This search covers 12 crystals that contain germanium. The goal is a minimum direct gap of 0.836 eV within 0.100 eV, and we calculate candidates one at a time using revPBE in SIESTA 5.4.2.

Below is the mean nearest-neighbour distance of each candidate, as found in earlier calculations.

```
candidate        mean nearest-neighbour distance (Å)
GeSnO4 (I-4)                                  1.8346
Si2Ge (P-3m1)                                 2.4202
CdSi2GeO7 (C2)                                1.7295
GeSnO4 (F-43m)                                1.7963
SiGeO4 (Cmmm)                                 1.8381
SiGe (Imm2)                                   2.4333
Si5GeN8 (I-4)                                 1.7673
TiGeO4 (Cmmm)                                 1.9451
Ti2GeO6 (C222)                                1.8002
Ge3N4 (P6_3/m)                                1.8752
HfGeO4 (P6_3mc)                               1.8023
HfGeO4 (Cmmm)                                 1.9863
```

Earlier results for crystals that contain germanium show that those with a larger mean nearest-neighbour distance mostly have a smaller minimum direct gap, which helps choose where to look next.

The search begins with SiGe. Its minimum direct gap is 0.575 eV.

Below the target. HfGeO4 (Cmmm) has a smaller mean nearest-neighbour distance, 1.9863 Å, and gives 1.221 eV.

The result is too high, so the next mean nearest-neighbour distance should be larger. Si2Ge has 2.4202 Å. It gives 0.859 eV.

That matches the target of 0.836 eV, and the search ends after three runs.